**Finding the pressure at which RuSnAs2 (R3m) reaches a target mean nearest-neighbour distance**

We want a mean nearest-neighbour distance of 2.4609 Å for RuSnAs2 (R3m), within 0.0008 Å. The setting to change is the pressure. All runs are PBE calculations in VASP. We can only run the calculation at 0, 0.5, 1 and 2 GPa. No other settings are available.

The first run, at 2 GPa, gives 2.4491 Å.

From physics we know that pressure usually brings the atoms closer together. The current value is too low, so we move to 1 GPa. The result is 2.4566 Å.

A linear estimate puts the target at about 0.43 GPa. We choose the nearest setting, 0.5 GPa. The run gives 2.4605 Å.

This meets the target. The search is over after three runs.